This section finds the number of layers that gives PtO2 (CdI2 type) an electron affinity of 5.88 eV. The tolerance is 0.01 eV. LDA calculations in Quantum ESPRESSO are used. Before these calculations, all structures had been relaxed with r2SCAN+D3(BJ). Only the settings 1, 2, 3 and 4 layers can be used.

The search begins at 3 layers, which gives 5.84 eV. This is too low. One run does not show which way to go, so a second run is made at 2 layers. It gives 5.77 eV. That moved away from the target. We switch to 4 layers and get 5.88 eV. The target is met within the tolerance, and the search is complete.